# The biaxial strain in the (0001) plane needed for a given mean nearest-neighbour distance of CuGe2SnO5 (P3m1)

Here I looked for the biaxial strain in the (0001) plane that gives CuGe2SnO5 (P3m1) a mean nearest-neighbour distance of 2.0264 Å, allowing a deviation of 0.0008 Å. All runs used rev-vdW-DF2 in VASP. Keep in mind that we can only run the calculations at 0, +0.5, +1 and +1.5 %, so the answer has to be one of those settings.

I started at +1 %, which gives 2.0318 Å.

The current result is too high, and stretching a crystal usually moves its atoms apart. Putting those two together, the next setting to try was 0 %. It gave 2.0210 Å.

A linear estimate from the last two runs suggests +0.50 %. I ran the nearest available setting, +0.5 %, and got 2.0264 Å.

This is close enough to the target of 2.0264 Å, and the search ends after three runs.